Among 8 films with (0001) faces, one with a work function of 3.978 eV, within 0.070 eV, is sought. Calculations use PBE in VASP, one candidate per run. Mean nearest-neighbour distance for each candidate, from earlier calculations:

```
candidate     crystal structure                    film  mean nearest-neighbour distance (Å)
AlCu4(0001)                R-3m                  10.4 Å                                 2.56
Zn(0001)                    hcp                  12.3 Å                                 2.66
Sm(0001)                    hcp                   6.1 Å                                 3.68
Al3In(0001)            P6_3/mmc                  12.8 Å                                 2.87
Rh3Mo(0001)            P6_3/mmc                   8.7 Å                                 2.60
Li5Sn2(0001)               R-3m                  13.2 Å                                 2.82
Ni(0001)                    hcp                  10.2 Å                                 2.47
ZrFe(0001)                    –  8 Å, Fe at the surface                                 2.58
```

Within films with (0001) faces, earlier results link a larger mean nearest-neighbour distance to a smaller work function in most cases. The selection relies on this.

The first candidate is AlCu4(0001), with a work function of 4.765 eV. To bring the value down, a crystal with a larger mean nearest-neighbour distance is taken: Al3In(0001), at 2.87 Å. Its result is 3.950 eV. This is the crystal sought, and the search ends.